Which of 14 crystals that contain silicon has a mean nearest-neighbour distance of 2.5452 Å, within 0.0200 Å? The mean nearest-neighbour distance is calculated for one candidate at a time with PBEsol in GPAW 26.7.0. The mean atomic mass of each candidate is already known:

```
candidate   structure  mean atomic mass (u)
TaW3Si5            Cm                  97.0
CoPtRuSi6        P3m1                  58.2
CoNiSiGe           Pm                  54.6
SiGe2           I-4m2                  57.8
Fe2ReSi       Heusler                  81.5
Zr3Si3N8         R-3m                  33.6
Si8Ge3C5        I-4m2                  31.4
Mn2CdSi        P4/mmm                  62.6
CoNiSiGe       Pmc2_1                  54.6
TiIrSi2        Pmc2_1                  74.1
FeSi            P2_13                  42.0
ZrNbMo2Si4       Pmmm                  61.0
HfW3Si4          Pmm2                 105.3
ZrSi7Ge4C4       P3m1                  39.1
```

The choice is guided by earlier results for crystals that contain silicon, in which the mean nearest-neighbour distance is mostly larger where the mean atomic mass is higher.

FeSi is taken first and gives 2.2691 Å. Too low, so the search turns to a higher mean atomic mass, choosing TiIrSi2 (74.1 u), which gives 2.3950 Å. To raise the result, TaW3Si5, with a higher mean atomic mass of 97.0 u, is calculated next: 2.5425 Å. The search ends here, as this crystal fulfils the requirement.